Crystals of space group C222: screening by band gap

For 15 crystals of space group C222, the band gap is not yet known. The crystal that reaches 1.47 eV, within 0.20 eV, is located by calculating the candidates successively with HSEsol in VASP. The crystal structures had previously been relaxed with PBE, and these calculations were made on the relaxed structures.

The following table gives the mean atomic mass of every candidate, which is available beforehand:

| candidate | mean atomic mass (u) |
|---|---|
| Ti2GeO6 | 29.4 |
| ZrGe3O8 | 36.4 |
| GeC2O6 | 21.4 |
| Al3In3As4P2 | 65.6 |
| Zr2GeO6 | 39.0 |
| TiSi2O6 | 22.2 |
| Si2CO6 | 18.2 |
| Hf2GeO6 | 58.4 |
| ZrSi2O6 | 27.0 |
| Ge2BiSb3Te8 | 124.3 |
| ZrSi3O8 | 25.3 |
| ZrHf3O8 | 62.9 |
| TiGe2O6 | 32.1 |
| ZrGe2O6 | 36.9 |
| HfSi2O6 | 36.7 |

The choice follows a trend seen in earlier results for crystals of space group C222, in which a higher mean atomic mass mostly goes with a smaller band gap.

The search begins with ZrSi2O6. Its band gap is calculated to be 6.62 eV. The value lies above the target. The search therefore turns to Ge2BiSb3Te8, whose mean atomic mass of 124.3 u is higher, and obtains 0.00 eV. The value lies below the target. The search therefore turns to ZrHf3O8, whose mean atomic mass of 62.9 u is lower, and obtains 5.78 eV. A higher mean atomic mass is called for, as the last value was too high. For Al3In3As4P2, with a mean atomic mass of 65.6 u, the calculation gives 1.48 eV. This crystal is the one sought, and the search concludes after four runs.